Goal: find the pressure at which the change in volume per atom of Al4GaAsP4 (R3m) reaches -8.20 %, within 0.30 %. Calculations with PET-OMat-S in UPET 0.3.1 are used to answer this. Runs can be done at 2, 4, 6 and 8 GPa only.

Starting point 2 GPa yields -2.42 %. With the starting run at the edge of the range and its value too high, all remaining candidates lie on one side. Result for 6 GPa: -6.51 %. From the last two runs, a linear estimate gives roughly 7.7 GPa. The closest setting that can be run is 8 GPa, and it yields -8.26 %. That is within tolerance, so the search stops here.